For BPO4 (I-4), the biaxial strain in the (001) plane is to be found at which the band gap comes to 9.357 eV, with a tolerance of 0.007 eV. The runs are done with HSE06@PBE in GPAW. All structures had been relaxed beforehand, with PBE. Only the settings -3, -2, -1 and 0 % can be used for the runs.

The search is started at 0 %, where 9.257 eV results. Too low a value was returned by the first run, made at an extreme setting. This left settings on a single side, of which -1 % was taken next. It gave 9.295 eV. Linear estimation from the last two runs points to about -2.6 %, so -3 % is used as the nearest setting. This yields 9.371 eV. Between -3 % and -1 % the target is crossed, so -2 % is calculated next, with 9.334 eV as the result. A setting that meets the tolerance was not found. The results at -3 % and -2 %, which are neighbours among the available settings, lie on either side of 9.357 eV, and the one at -3 % is closest, with 9.371 eV. By linear interpolation, 9.357 eV would be reached at about -2.6 %.